The search concerned 12 crystals of space group P-4m2 that contain tin. A mean nearest-neighbour distance of 2.4635 Å, with a tolerance of 0.0400 Å, was to be found, and the candidates were calculated one at a time at the MACE-MPA-0 level with MACE.

The mean atomic mass, already known for each candidate, is listed in the following table.

```
candidate,mean atomic mass (u)
Cs2Sn2I3Cl3,99.0
HfMo2SnO8,51.4
ZrSnC2,58.5
Si3Ge4Sn,61.7
LiTlSnP2,78.4
LiTlSnAs2,96.0
HfNbSn2O8,53.1
LiTlSnSb2,114.7
Si3SnO8,27.6
Mn3SnN,59.5
MnAl2FeSn2,67.0
HfSnS4,70.9
```

Earlier results for crystals of space group P-4m2 that contain tin show that those with a higher mean atomic mass mostly have a larger mean nearest-neighbour distance. This is used to guide the choice of candidates.

The first candidate was Cs2Sn2I3Cl3, for which a mean nearest-neighbour distance of 3.1716 Å was obtained.

The value exceeds the target. Accordingly, Si3Ge4Sn, whose mean atomic mass is lower at 61.7 u, was calculated next and yielded 2.4505 Å.

This crystal is therefore the one that was sought, and the search is ended.